The search concerns Ba2TiSnO6 (P4/mmm) and asks which biaxial strain in the (110) plane brings its volume per atom to 13.25 Å³, within 0.02 Å³. The answer is obtained from PBEsol calculations in VASP. Calculations are available only at -2.25, -1.5, -0.75 and 0 %.

The first run, at -1.5 %, gives 13.12 Å³. Stretching a crystal usually gives it more volume, as is known. As the value so far is too low, the search continues with -0.75 %, which produces 13.26 Å³. The value is thus close enough to the target of 13.25 Å³, and the search concludes. Interpolated between the calculated points, exactly 13.25 Å³ would be attained at about -0.804 %.